Screening crystals that contain tungsten by volume per atom

Which of 9 crystals that contain tungsten has a volume per atom of 9.884 Å³, within 0.200 Å³? We calculate the volume per atom one candidate at a time with MACE-MPA-0 in MACE. The candidates and their known mean atomic masses:

| candidate | mean atomic mass (u) |
|---|---|
| NbCo4W (F-43m) | 85.4 |
| W2Mo2Si5Ge3 (Pm) | 76.5 |
| WMoGe4 (Cmme) | 95.1 |
| MgWN2 (P6_3/mmc) | 59.0 |
| MnW2B2 (P4/mbm) | 88.8 |
| TaCrWN3 (P-6) | 76.5 |
| Au3Pt3W2 (P4mm) | 193.0 |
| Al5InWO12 (P1) | 32.9 |
| Zr2WC3 (I4/mmm) | 67.1 |

Earlier results for crystals that contain tungsten show that those with a higher mean atomic mass mostly have a larger volume per atom. We use this to guide the choice.

First we compute WMoGe4 and find a volume per atom of 15.593 Å³. That is too high, so we take a crystal with a lower mean atomic mass: Al5InWO12, with 32.9 u. It gives 9.981 Å³. With this the target 9.884 Å³ is reached, and this crystal is our answer. The search uses two runs.